At which pressure does the volume per atom of Al4CuPt (P4/mmm) reach 16.3 Å³, within 0.1 Å³? We answer this with PBE calculations in CP2K 2026.2. The choice of settings is limited to 0, 2, 4 and 6 GPa.

At 0 GPa, the first calculation yields 17.2 Å³. The value so far is too high. Since pressure lowers the volume per atom, the next run uses 4 GPa. It gives 16.6 Å³. A straight line through the last two runs reaches the target at about 6.0 GPa. The nearest available setting is 6 GPa, which gives 16.3 Å³. This meets the target of 16.3 Å³ within the tolerance, and the search stops.